### Which biaxial strain in the (001) plane gives K2S3 (Cmc2_1) the wanted volume per atom

For K2S3 (Cmc2_1), the biaxial strain in the (001) plane is varied until the volume per atom comes within 0.090 Å³ of 25.595 Å³. All runs use PET-OMAD-S in UPET. No setting other than -3, -1.5, 0, +1.5 and +3 % is open for a run.

The first calculation is done at 0 %. It gives 26.116 Å³.

So far the result is too high. Since stretching a crystal usually gives it more volume, the search moves to −1.5 %. The value there is 25.626 Å³. The result meets the target within the tolerance. No further runs are needed.